## A screen of crystals of space group R3m that contain fluorine for a target minimum direct gap

The target is a minimum direct gap of 4.5 eV, within 0.2 eV. The candidates are 10 crystals of space group R3m that contain fluorine. One candidate at a time is calculated with PBE in VASP 6.6.1. Earlier calculations provide the volume per atom for all candidates. The table gives them.

```
candidate  volume per atom (Å³)
CsLaNF                   23.068
BaCeO2F2                 16.929
Mg2AsF                   19.013
LiCuBrF                  18.220
BaHfO2F2                 14.935
HfPbO2F2                 14.167
CaHfO2F2                 12.493
LuAgPF                   17.035
BaZrO2F2                 15.193
LuCuPF                   15.655
```

The choice of candidate follows a rule for crystals of space group R3m that contain fluorine. In earlier results, a larger volume per atom mostly came with a smaller minimum direct gap.

First, LuAgPF is calculated. It gives 0.7 eV. The target is higher. Hence CaHfO2F2 is tried, whose volume per atom is smaller at 12.493 Å³. Its value is 4.5 eV. This crystal is the one that was looked for.